Picking a candidate from crystals of space group Pnnm by density

We are looking among 10 crystals of space group Pnnm for one with a density of 2.39 g/cm³, give or take 0.20 g/cm³. Candidates are calculated one by one with PET-OMAD-S in UPET. Here is the known mean atomic mass for every candidate.

| candidate | mean atomic mass (u) |
|---|---|
| MgCl2 | 32 |
| WMoN2 | 77 |
| CaBr2 | 67 |
| ZnCl2 | 45 |
| FeSe2 | 71 |
| RuSb2 | 115 |
| FeTe2 | 104 |
| RuSe2 | 86 |
| FeS2 | 40 |
| NbMoN2 | 54 |

Among crystals of space group Pnnm, those with a higher mean atomic mass mostly have a higher density as well, judging by earlier results. That shapes which candidate we try. For the first candidate, RuSe2, the density is 8.00 g/cm³. Too high. Next is FeS2, whose mean atomic mass is lower at 40 u, and it gives 5.11 g/cm³. That is too high, so we move to a crystal with a lower mean atomic mass: MgCl2, at 32 u. It gives 2.46 g/cm³. That matches the target of 2.39 g/cm³, and the search ends with this crystal.